Tuning the density of Ga3In2N5 (R3m) by biaxial strain in the (0001) plane

Using SevenNet with SevenNet-l3i5+D3(BJ), we search for the biaxial strain in the (0001) plane giving Ga3In2N5 (R3m) a density of 6.413 g/cm³, within 0.010 g/cm³. Only the settings -1, 0, +1 and +2 % are available for runs.

At +1 %, the first result is 6.319 g/cm³. It is known that stretching a crystal usually lowers its density. As the current value is too low, the search moves to -1 % and obtains 6.504 g/cm³. From a straight line through the two latest results, the target should lie near 0.0 %. The closest setting, 0 %, gives 6.410 g/cm³. Since this falls within the tolerance, no further run is needed.